To find the biaxial strain in the (100) plane at which the band gap of Si2GeSn3N8 (Pm) comes to 1.13 eV (within 0.01 eV), I did a series of LDA calculations with CP2K. These calculations start from structures that had already been relaxed with PBE. For the setting itself, the options are limited to -1, 0, +1 and +2 %.

I started at 0 %, which gave 1.21 eV. Too high, but with only one run I couldn't tell which way to move. A second run at -1 % gave 1.26 eV.

A straight line through the last two runs reaches the target at about +1.6 %. The nearest setting available is +2 %, which gave 1.04 eV. From a linear estimate through the last two runs, the target should be at about +0.8 %. At +1 %, the nearest available setting, the result was 1.13 eV. With that, the target of 1.13 eV is met within the tolerance, and the search is done.